**Finding the biaxial strain in the (0001) plane that gives ZnSiN2 (P3m1) a chosen minimum direct gap**

At which biaxial strain in the (0001) plane does the minimum direct gap of ZnSiN2 (P3m1) come to 1.017 eV, within 0.020 eV? The following runs with LDA in SIESTA settle this. The available settings are 0, +1.2, +2.4 and +3.6 %. Calculations at any other setting cannot be requested.

We start at 0 % and obtain 1.157 eV. The first run used the setting at one end of the available range, and its result was too high. That leaves only the settings on one side, so the workflow moves on to +1.2 %, which gives 1.009 eV.

Since this is close enough to 1.017 eV, within the tolerance, no further runs are needed. The search took two runs in total. Exactly 1.017 eV would correspond to about +1.14 %, interpolated between the runs.